The biaxial strain in the (100) plane at which KLaZr2O6 (I-42m) reaches a given minimum direct gap

The question here is what biaxial strain in the (100) plane brings the minimum direct gap of KLaZr2O6 (I-42m) to 3.679 eV, within 0.010 eV. Runs with PBEsol in VASP 6.6.1 are used to find it. Calculations exist at 0, +1.5, +3 and +4.5 %. Settings in between were not run.

Starting at 0 %, the calculation gives 3.717 eV. The search started at one end of the available settings. That first value is too high, so the remaining candidates all lie on one side, and +1.5 % comes next. Its result is 3.673 eV. Since this falls within the tolerance, the search is complete.